For AlCl3 (single layer), the biaxial strain in its plane is varied until the minimum optical phonon frequency equals 97.6 cm⁻¹ within 0.4 cm⁻¹. Each run uses PET-OMat-S in UPET. Only the settings 0, +1, +2 and +3 % are accessible to the calculations.

Starting point: 0 %, with a result of 106.2 cm⁻¹. The first run used the outermost setting and gave a value that is too high. Only settings on one side remain, so the next run uses +2 %. It gives 100.5 cm⁻¹. A straight line through the last two runs reaches the target at about +3.0 %. The nearest available setting is +3 %, which gives 97.8 cm⁻¹. This meets the target of 97.6 cm⁻¹ within the tolerance, and the search is complete after three runs.